The question here is which of 12 crystals of space group R3m has a maximum zone-centre phonon frequency without LO shift of 860.46 cm⁻¹, within 20.00 cm⁻¹. The maximum zone-centre phonon frequency without LO shift is calculated with PET-OMat-S in UPET 0.3.1, one candidate at a time.

From earlier calculations, the bulk modulus of each candidate is already known. Here they are:

```
candidate,bulk modulus (GPa)
VSi4C5,203
Li3Ti2Ir3B,141
Al4CdAs4Te,59
LuFeCoO4,150
AlGa3InAs5,58
Cd4HgS5,53
Al2NiCu,119
AlB3As2P2,107
In5As2P3,53
NbSi3Ge3C,79
Cd3Hg2SeS4,49
Ga2In3As3P2,55
```

In earlier results for crystals of space group R3m, the ones with a higher bulk modulus were mostly also the ones with a higher maximum zone-centre phonon frequency without LO shift, and that guided the order of the search. The first candidate was In5As2P3, with a maximum zone-centre phonon frequency without LO shift of 307.57 cm⁻¹. That is too low, so the next candidate has a higher bulk modulus: VSi4C5, with 203 GPa. It gave 856.77 cm⁻¹. Since that is close enough to 860.46 cm⁻¹, this crystal is the one the search was meant to find, and the search ends after two runs.